The task: among 12 crystals that contain magnesium, find one with a formation energy of -0.7569 eV/atom, within 0.0500 eV/atom. Each candidate takes an LDA calculation in CP2K, run one after another.

This table lists the known mean atomic mass of each candidate.

```
candidate	mean atomic mass (u)
MgNi (CsCl type)	41
MgGaIn2 (I-4m2)	81
Mg2SiSnN4 (I-4)	31
Mg2Cd2Te2SeS (Pmm2)	80
MgAl2Ga (I-4m2)	37
Mg5Zn2Se7 (Immm)	58
Mg3ZnS4 (R-3m)	33
MgCdSe2 (Cm)	74
Mg3Zn5Te6Se2 (R3m)	83
MgMnSeS (Pmm2)	48
MgSnB2O6 (R-3)	26
MgHg3Te4 (P-43m)	142
```

Among crystals that contain magnesium, a higher mean atomic mass mostly goes with a higher formation energy, according to earlier results. This helps us choose. Starting with MgHg3Te4, we get a formation energy of -0.3027 eV/atom. That is too high, so the next crystal should have a lower mean atomic mass: Mg3Zn5Te6Se2, with 83 u. It gives -0.6129 eV/atom. Draw a straight line through the last two results: it reaches the target at a mean atomic mass of about 56 u. Among those left, Mg5Zn2Se7 with 58 u is nearest. Its result is -0.9698 eV/atom. A linear estimate from the last two results points to a mean atomic mass near 73 u. The closest remaining candidate is MgCdSe2, at 74 u, which gives -0.8478 eV/atom. Fitting a straight line to the last two points suggests a mean atomic mass of about 86 u. The candidate closest to that is MgGaIn2 (81 u): -0.0266 eV/atom. The last two results give a linear estimate of about 75 u for the mean atomic mass. Of the remaining crystals, Mg2Cd2Te2SeS, at 80 u, is nearest, and it gives -0.7404 eV/atom. So this is the crystal we wanted, found after six runs.